The aim was to find the thickness of a film with (0001) faces at which the surface energy of WSn2 (P6_222) reached 0.79 J/m², within 0.01 J/m². Calculations with PBE in Quantum ESPRESSO 7.5 were used. Runs were possible only at 7.5, 10, 12.5 and 15 Å.

Run 1 was made at 7.5 Å and gave 0.94 J/m². An initial value above the target, obtained at the limit of the range, left settings on only one side to try. Next was 12.5 Å: 0.81 J/m².

The last step went the right way but not far enough, so the next run was at 15 Å. It gave 0.79 J/m². This was close enough to 0.79 J/m² to end the search. In total it took three runs.

The table below records every run from this study in the order it was carried out.

| thickness (Å) | surface energy (J/m²) |
|---|---|
| 7.5 | 0.94 |
| 12.5 | 0.81 |
| 15 | 0.79 |